### Screening crystals of two elements by volume per atom

Looking among 15 crystals of two elements for a volume per atom of 21.8 Å³ within 0.8 Å³. Volume per atom is calculated for one candidate at a time, with PBE+D3(BJ) in GPAW.

Known mean atomic mass of the candidates:

| candidate | mean atomic mass (u) |
|---|---|
| PdBr2 (C2/c) | 88.7 |
| Al2Pb (I4/mmm) | 87.1 |
| PtSb2 (I4/mmm) | 146.2 |
| GaN (WC type) | 41.9 |
| RuS2 (P6_3/mmc) | 55.1 |
| PtBi2 (I4/mmm) | 204.3 |
| MoN (P6_3mc) | 55.0 |
| BiS2 (C2/m) | 91.0 |
| AgI (P6_3mc) | 117.4 |
| TiTe2 (CdI2 type) | 101.0 |
| InTe (C2/m) | 121.2 |
| InBi (NiAs type) | 161.9 |
| Au3F8 (P2_1/c) | 67.5 |
| PtP2 (CdI2 type) | 85.7 |
| PtAs2 (I4/mmm) | 115.0 |

In earlier results for crystals of two elements, the volume per atom is mostly larger when the mean atomic mass is higher. This is used to pick candidates. First candidate: TiTe2, volume per atom 25.0 Å³. To bring the result down, PtP2 was tried, having a lower mean atomic mass of 85.7 u. It gives 14.5 Å³. By a straight line through the last two points, the target lies near 96.3 u in mean atomic mass. BiS2 (91.0 u) is nearest and gives 23.2 Å³. This is too high, so a crystal with a lower mean atomic mass is taken next: Al2Pb, whose mean atomic mass is 87.1 u. It gives 21.5 Å³. This crystal lies within tolerance of the target, and the search is complete.